At what share of V replaced by Mo is the volume per atom of V2C (CdI2 type) equal to 12.40 Å³, within 0.08 Å³? We answer with OFR2 runs in VASP. Runs are possible only at 0, 25, 50, 87.5 and 100 %.

Start at 50 %: the result is 11.57 Å³.
One run below the target fixes no direction, so a second is made at 87.5 %, giving 12.20 Å³.
A linear estimate gives about 99 %. The nearest setting that can be run is 100 %. It gives 12.41 Å³.
Answer: 100 %, which gives 12.41 Å³. Three runs were needed in all.